Task: find the pressure at which the lattice parameter c of CrNiO3 (R3c) reaches 13.1712 Å, within 0.0100 Å. Calculations use PBEsol in VASP. Runs are possible at 0, 3, 6, 9 and 12 GPa only.

At 0 GPa, the first calculation gives 13.3837 Å.

Current result: too high. From physics, pressure usually shortens the lattice parameters. So the search moves to 3 GPa. Result: 13.3275 Å.

A straight line through the last two runs reaches the target at about 11.3 GPa. The nearest available setting is 12 GPa. It gives 13.1730 Å.

Result accepted: 12 GPa, with 13.1730 Å. Total: three runs.